The task is to find the biaxial strain in the (100) plane that puts the volume per atom of Hf6CN3 (Pm) at 13.500 Å³, with a tolerance of 0.030 Å³. We calculate with PBEsol, using VASP. The available settings are -1.5, -0.75, 0, +0.75 and +1.5 %. There are no runs at any other setting.

We start at 0 %. That gives 13.759 Å³. Current value: too high. The physics says that stretching a crystal usually gives it more volume, so the next setting is -1.5 %, and it yields 13.439 Å³. Since the target lies between the values at -1.5 % and 0 %, we pick -0.75 % from that range. Result: 13.598 Å³. -1.5 % and -0.75 % are neighbouring settings, and the target of 13.500 Å³ lies between their results. Neither result is within the tolerance, so no setting qualifies. The closest is -1.5 %, at 13.439 Å³. A straight line between the two results reaches 13.500 Å³ at about -1.21 %.